Among 12 crystals that contain cadmium, we searched for one with an effective electron mass of 0.137 mₑ to within 0.008 mₑ. Each candidate was calculated in turn with HSE06 as implemented in VASP 6.6.1. The band gap of each candidate is known from earlier calculations and is listed below.

| candidate | structure | band gap (eV) |
|---|---|---|
| Cd4SiGeO8 | P2/m | 2.4 |
| MgCd3Se4 | P-43m | 2.0 |
| CdAg2SnTe4 | I-42m | 0.6 |
| CdSiP2 | I-42d | 2.0 |
| Cd2Cu3AgI8 | C2 | 2.7 |
| CdTe | wurtzite | 1.6 |
| MgCdO2 | R3m | 2.2 |
| LiCdAgSiSe4 | I-4 | 2.1 |
| KLiCdTe2 | I-4m2 | 2.2 |
| ZnAlCdAgS4 | I-4 | 2.7 |
| MgCdSe2 | P-4m2 | 2.5 |
| Al2GaCd3Sb3Te3 | Cm | 1.3 |

For crystals that contain cadmium, earlier results indicate that the effective electron mass is mostly larger where the band gap is larger. The choice of candidates follows this trend.

The first calculation, for LiCdAgSiSe4, gave 0.195 mₑ. The value was too high. The next candidate, MgCd3Se4, has a smaller band gap of 2.0 eV, and it gave 0.141 mₑ. It is therefore the crystal that was looked for. The search required two runs.